## Target net spin moment per atom: a search across crystals of space group P3m1 that contain carbon

Which of 9 crystals of space group P3m1 that contain carbon has a net spin moment per atom of 0.23 μB, within 0.01 μB? To answer this, I calculated the net spin moment per atom of one candidate after another with rev-vdW-DF2 in VASP. For reference, the candidates and their mean nearest-neighbour distance, known from earlier calculations, are:

```json
[
  {"candidate": "TiSi3SnC3", "mean nearest-neighbour distance (Å)": 2.0299},
  {"candidate": "TiSi2SnC2", "mean nearest-neighbour distance (Å)": 2.0753},
  {"candidate": "V4Ge3Sn2C3", "mean nearest-neighbour distance (Å)": 2.2049},
  {"candidate": "V2Si3Sn2C3", "mean nearest-neighbour distance (Å)": 2.0884},
  {"candidate": "VSi2SnC2", "mean nearest-neighbour distance (Å)": 2.0516},
  {"candidate": "TiSi5SnC5", "mean nearest-neighbour distance (Å)": 1.9839},
  {"candidate": "TiSnPbC", "mean nearest-neighbour distance (Å)": 2.3980},
  {"candidate": "VSi3C4", "mean nearest-neighbour distance (Å)": 1.8973},
  {"candidate": "Ti2Si3Sn2C3", "mean nearest-neighbour distance (Å)": 2.1115}
]
```

Among crystals of space group P3m1 that contain carbon, a larger mean nearest-neighbour distance has mostly gone with a larger net spin moment per atom in earlier results, and I chose candidates accordingly.

1. Starting with Ti2Si3Sn2C3, I obtain 0.08 μB.
2. To raise the result, I turned to V4Ge3Sn2C3, which has a larger mean nearest-neighbour distance of 2.2049 Å. Its result is 0.22 μB.

The calculation for V4Ge3Sn2C3 gives 0.22 μB, which meets the target of 0.23 μB.